I wanted to find the share of Se replaced by S at which BiSbTe2Se (single layer) has a band gap of 0.816 eV (tolerance 0.005 eV), so I ran PySCF with PBE at several settings. The crystal structures I started from were relaxed with PBEsol. I can't choose the setting freely. The runs can be done at 0, 25, 50, 75 and 100 % and at no other values.

The first calculation was at 100 %. It came out at 0.918 eV. The value from my first run was too high, and that run had used the last setting available in that direction. That left one side only, so I tried 50 % and got 0.858 eV. The last two runs, joined by a straight line, point to about 15 %. I went with 25 %, the closest I could do, which gave 0.836 eV. From a linear estimate based on the last two results, the target should lie near 2 %. I ran the closest available setting, 0 %, and got 0.814 eV. So 0 % is the answer, with 0.814 eV. I needed four runs to get there.